## The biaxial strain in the (0001) plane at which Ga3PO7 (R3m) reaches a set density

The density of Ga3PO7 (R3m) depends on the biaxial strain in the (0001) plane. The aim is a value of 4.664 g/cm³, within 0.008 g/cm³. The runs use PET-OMAD-S in UPET. Calculations are available only at 0, +1, +2 and +3 %.

The search starts at +3 %. The result is 4.613 g/cm³. A result that is too low calls for a change of setting. The change is chosen because stretching a crystal usually lowers its density. +1 % is taken next. It yields 4.715 g/cm³. A linear estimate gives about +2.0 %. The run is made at +2 %, as close as the settings allow. The result is 4.664 g/cm³. With 4.664 g/cm³, the run at +2 % is within the tolerance. The search ends here.